The aim is to find the strain along [0001] under uniaxial stress that brings the band gap of Sc2AlN3 (P-3m1) to 0.350 eV, with a tolerance of 0.008 eV. Runs were done with PBEsol in SIESTA. Runs can only be performed at the following settings: -1.6, -0.8, 0, +0.8 and +1.6 %.

A first calculation was made at 0 %, giving 0.288 eV. Too low a value is obtained. To find the direction, a further run was made at +0.8 %, with a result of 0.329 eV. The change was in the right direction but too small, so the next run was made further on, at +1.6 %. This gives 0.369 eV. No available setting reaches the target of 0.350 eV within tolerance. It is bracketed by the neighbouring settings +0.8 % and +1.6 %, of which +1.6 % is closer, with 0.369 eV. From a straight line between the two results, the target would be met at about +1.22 %.